**The density across crystals that contain fluorine: looking for a given value**

Among 11 crystals that contain fluorine, one with a density of 6.1 g/cm³ is wanted. Results within 0.2 g/cm³ count as a match. The density comes from PBEsol calculations in the unnamed code, done for one candidate after another. Each candidate has a known mean atomic mass. These values are given below.

```
candidate,mean atomic mass (u)
KNaMnF4 (I4mm),27.6
Sr2MnInO5F (Pmmm),44.4
BaPbIClF2 (Pm),90.8
Co2NF (C2/m),37.7
NaLi2F3 (Immm),15.6
BaF2 (Pnma),58.4
NaMgF3 (Cmcm),20.9
NaMgF3 (Pnma),20.9
Pb2ClF3 (R3m),84.5
Cd3BrCl3F2 (Fmm2),62.4
ZrF2 (I4/mmm),43.1
```

Among crystals that contain fluorine, a higher mean atomic mass mostly goes with a higher density. This is known from earlier results. It helps us choose the next candidate.

1. First, Cd3BrCl3F2 is calculated. The result is 3.8 g/cm³.
2. The result falls short of the target. The next crystal needs a higher mean atomic mass. BaPbIClF2 fits this with 90.8 u. Its result is 6.2 g/cm³.

The result lies within the tolerance. This crystal is the answer, found after two runs.